At which share of Al replaced by B does the formation energy of GaAl3As4 (P-43m) attain 0.063 eV/atom, within a tolerance of 0.020 eV/atom? This question is addressed by PBEsol calculations in VASP 6.6.1. Calculations could be carried out only at 0, 33.3, 66.7 and 100 %.

We begin at 33.3 %, which gives -0.176 eV/atom. This value is too low, and since a single run does not indicate the direction of change, a second run is made at 100 %. It gives 0.075 eV/atom. This value lies within the tolerance, and the search therefore ends after two runs. The interpolated setting for exactly 0.063 eV/atom is approximately 96.8 %.